For MoS2 (R3m), the number of layers was varied to bring the minimum direct gap to 2.437 eV, within 0.010 eV. Each run was an HSE06@PBE calculation in GPAW 26.7.0. The atomic positions and cell shapes came from an earlier relaxation with PBE+D3(BJ). Calculations could be done only for the settings 1, 2, 3 and 4 layers, and no values between or beyond these were available.

I started at 2 layers, which gave 2.358 eV.

The value was below the target. Since one run could not show the direction, a second run was made at 1 layer, which gave 2.444 eV. Since this lay within the tolerance, no further runs were needed, and two runs had been made in total.